The task: find one of 11 crystals of space group Pm-3m whose minimum direct gap is 2.467 eV, within 0.200 eV. We calculate candidates one by one with HSE06@PBE in GPAW. The crystal structures come from an earlier relaxation with PBEsol. Each candidate comes with a known mean atomic mass, listed below.

```
candidate	mean atomic mass (u)
Mg3ZnO4	25.29
Ba3SrTe4	126.25
Ca4Te3Se	77.76
Sr3PN	61.57
Mg3AsH3	21.55
K3BrO	42.64
Sr3SbN	79.73
Li3OF	11.16
Sr3AsN	70.36
Sr3BiN	97.17
Ca3AsCl3	43.07
```

We draw on earlier results for crystals of space group Pm-3m. In these, a higher mean atomic mass mostly means a smaller minimum direct gap. That steers the choice. We start with Mg3AsH3. The result is 3.150 eV. This is too high. So we pick a crystal with a higher mean atomic mass: K3BrO, with 42.64 u. It gives 2.437 eV. This crystal fits the target of 2.467 eV. We end the search here.